# Which of the crystals of three elements has the wanted mean nearest-neighbour distance

We search 12 crystals of three elements for a mean nearest-neighbour distance of 1.88 Å, allowing 0.03 Å. The candidates are calculated one after another with r2SCAN, using the unnamed plane-wave code. Each candidate's mean atomic mass is already available, as the table shows.

```
candidate	structure	mean atomic mass (u)
CuPd2Sb	P3m1	100
ScNiSb	half-Heusler	75
Zr2S3O	Pmc2_1	49
Ga3BiAs2	I-4m2	95
Al3GaO6	R-3	25
NaSbSe2	Pmmn	76
SrRu2O6	P-31m	43
ZrHf2N	Cmmm	116
VCo2Si6	P-3m1	37
Y3HfN4	Cmmm	63
HfSiO4	Cmmm	45
Li8GeO6	P6_3cm	15
```

In crystals of three elements, as earlier results show, the mean nearest-neighbour distance is mostly larger where the mean atomic mass is higher. This points to which candidate to take.

First, CuPd2Sb is calculated. The result is 2.61 Å. The value exceeds the target, which points to a crystal with a lower mean atomic mass. VCo2Si6 has 37 u, and its calculation gives 2.29 Å. The result is above the target. We therefore turn to a crystal with a lower mean atomic mass, namely Li8GeO6 (15 u), and obtain 1.88 Å. With 1.88 Å, Li8GeO6 meets the target. In all, three runs were needed.